# Which pressure gives Ga2O3 (C2/m) the wanted band gap

This search looks for the pressure at which the band gap of Ga2O3 (C2/m) comes to 3.61 eV, within 0.06 eV, using r2SCAN in the unnamed code. We can run calculations only at -2, -1, 0, 0.9, 2.1, 4.5, 9, 15, 22.5 and 30 GPa.

We start at 0.9 GPa and obtain 3.06 eV. The value lies below the target. A single run gives no direction, so we try 22.5 GPa next and obtain 3.89 eV. From a linear estimate on the last two points, the target lies at about 15.21 GPa. The run at the nearest setting, 15 GPa, gives 3.63 eV. That is within the tolerance, which ends the search after three runs.